Which of 13 crystals that contain gallium has a minimum direct gap of 4.1 eV, within 0.1 eV? The minimum direct gap is determined for one candidate at a time with GPAW using PBEsol+D3(BJ).

For all candidates the mean atomic mass is available in advance, as the following table shows.

| candidate | mean atomic mass (u) |
|---|---|
| GaBSbP (P3m1) | 58 |
| Ga2Au2TeS3 (C2) | 95 |
| LiGaO2 (R-3m) | 27 |
| GaN (rock salt) | 42 |
| AlGa2As2P (Imm2) | 58 |
| GaP (wurtzite) | 50 |
| GaAgSe2 (I-42d) | 84 |
| GaSe (P-6m2) | 74 |
| GaInS2 (P-6m2) | 62 |
| GaSe (P6_3mc) | 74 |
| Al2GaAsP2 (I-4m2) | 43 |
| Al2GaSb3 (P3m1) | 81 |
| GaAlSb2 (P-4m2) | 85 |

Among crystals that contain gallium, earlier results indicate that a higher mean atomic mass mostly goes together with a smaller minimum direct gap, which served as a guide in selecting the next candidate. The search starts with GaN, for which the calculation gives 2.8 eV. Since the target is undershot, the next candidate is LiGaO2, whose mean atomic mass is lower at 27 u, and it returns 4.1 eV. This value matches the target of 4.1 eV within the tolerance, so this crystal is the one sought.